This search looks for the shear strain between [11-20] and [1-100] at which ZnS (wurtzite) has a minimum direct gap of 2.072 eV, within 0.004 eV. Each run uses PBE in GPAW. Runs are available only at 0, +1.2, +2.4 and +3.6 %.

The search starts at +2.4 %. The result is 2.018 eV. This lies below the target. A single run cannot show the trend, so the next run is at +3.6 %. The result is 1.988 eV. From a straight line through the last two runs, the target lies at about +0.2 %. At 0 %, the nearest setting, the result is 2.071 eV. The search finished after three runs. The last result is within the tolerance.